The pressure that gives Al4Ni3Pt (R3) a chosen density

Runs with CHGNet 0.3.0 in the chgnet package determine the pressure at which Al4Ni3Pt (R3) has a density of 7.833 g/cm³, within 0.010 g/cm³. Only the settings 0, 1.5, 3 and 6 GPa are available for this search.

At 0 GPa, the first calculation gives 7.570 g/cm³.

So far the result is too low, and pressure raises the density. The next run therefore uses 1.5 GPa and yields 7.632 g/cm³.

A linear estimate from the last two runs puts the target near 6.4 GPa. The run at 6 GPa, the closest setting available, gives 7.828 g/cm³.

This meets the target of 7.833 g/cm³ within the tolerance, so no further run follows.